For GaInN2 (R3m), the share of Ga replaced by Al that brings the volume per atom to 12.87 Å³ within 0.03 Å³ was sought through calculations with PBEsol in the unnamed code. Calculations can be performed only at the following settings: 0, 33.3, 66.7 and 100 %.

The first run, at 0 %, gave 13.40 Å³. With the first run placed at the end of the range and its value found to be too high, the settings on one side were excluded. The calculation at 33.3 % followed and gave 13.22 Å³. A straight line through the last two runs reaches the target at about 98 %. The nearest available setting, 100 %, gave 12.88 Å³. The target of 12.87 Å³ was thus met within the tolerance, and no further runs were made.